### Tuning the band gap of CsCl (rock salt) by thickness of a film with (110) faces

The thickness of a film with (110) faces at which CsCl (rock salt) has a band gap of 5.26 eV (tolerance 0.02 eV) is determined from a series of HSE06+D3(BJ) calculations with VASP 6.6.1. The calculations used structures previously relaxed with PBE. Calculations are available only at 7.5, 12.5, 17.5 and 22.5 Å.

The search begins at 7.5 Å with a result of 5.00 eV. Run 1 was placed at a boundary setting and returned a value below the target. All remaining candidates lie on one side of it. The next run, at 17.5 Å, returned 5.32 eV. The target lies between the results at 7.5 Å and 17.5 Å, so the next run is at 12.5 Å, between the two. It gives 5.26 eV. This satisfies the tolerance for the target value 5.26 eV, and the search ends after three runs.